### Among tin-doped crystals that contain nitrogen, a crystal with the wanted maximum gap near the Fermi level

Among 15 tin-doped crystals that contain nitrogen, we look for one whose maximum gap near the Fermi level comes to 1.06 eV, with a tolerance of 0.08 eV. We compute the maximum gap near the Fermi level candidate by candidate, using PBEsol in VASP 6.6.1. Each candidate's change in volume per atom is known from earlier calculations. The values are as follows.

```
candidate   crystal structure                                                                defect  change in volume (%)
BN                zinc blende                                            Sn-doped, cell of 54 atoms                   5.3
Al2Ga3InN6               P3m1                                            Sn-doped, cell of 36 atoms                   2.4
Al2GaN3                    Cm                                            Sn-doped, cell of 36 atoms                   3.1
AlGa3In2N6                 Cm                                            Sn-doped, cell of 24 atoms                   1.0
ScAlN2                   R-3m                                            Sn-doped, cell of 28 atoms                   2.7
Al2GaInN4               P-42m                                            Sn-doped, cell of 32 atoms                   0.9
Sc4AlN5                  I4/m                                            Sn-doped, cell of 30 atoms                   0.3
ScN                  P6_3/mmc                                            Sn-doped, cell of 32 atoms                   0.2
ScGaN2                   P3m1                                            Sn-doped, cell of 36 atoms                   2.2
Al3Ga2P4N                  Cm                                            Sn-doped, cell of 30 atoms                   1.5
ScAl2InN4                 I-4     Sn-doped, −1% biaxial strain in the (001) plane, cell of 32 atoms                   0.5
Y2InN3                 I4/mmm                                            Sn-doped, cell of 30 atoms                   0.5
InAlN2                   P3m1  Sn-doped, +1.6% biaxial strain in the (0001) plane, cell of 36 atoms                   1.3
ScInN2                   Pmm2                                            Sn-doped, cell of 24 atoms                   0.2
Al2B3N5                    Cm                                            Sn-doped, cell of 30 atoms                   3.3
```

Among tin-doped crystals that contain nitrogen, a larger change in volume per atom mostly goes with a larger maximum gap near the Fermi level, according to earlier results. This guides which candidate I pick next.

Our first calculation treats Sn-doped ScGaN2 and gives a maximum gap near the Fermi level of 1.73 eV. This is above the target, so we pick a crystal with a smaller change in volume per atom next: Sn-doped InAlN2, with a change in volume per atom of 1.3 %. It gives 0.68 eV. We fit a straight line to the last two results and obtain a change in volume per atom of about 1.6 % for the target. The closest remaining candidate, Sn-doped Al3Ga2P4N with 1.5 %, gives 1.02 eV. The result falls within the tolerance, so this is the crystal the search is after.